For InSe (P-6m2), the question is which strain along [11-20] under uniaxial stress brings the minimum direct gap to 1.130 eV, within 0.006 eV. This is answered by calculations with RS-DDH in VASP. The crystal structures had been relaxed with r2SCAN+D3(BJ) before these calculations. Runs are limited to 0, +0.5, +1 and +1.5 %, and no intermediate settings are available.

We begin at 0 %, which gives 1.210 eV. A value that is too high at the outermost setting leaves only one direction for the search. The next run therefore used +0.5 %, and the value obtained was 1.168 eV. The last two results define a straight line that meets the target at about +0.95 %. At +1 %, the nearest setting available, the value is 1.131 eV. At +1 % we obtain 1.131 eV, which meets the target. In total, three runs were needed.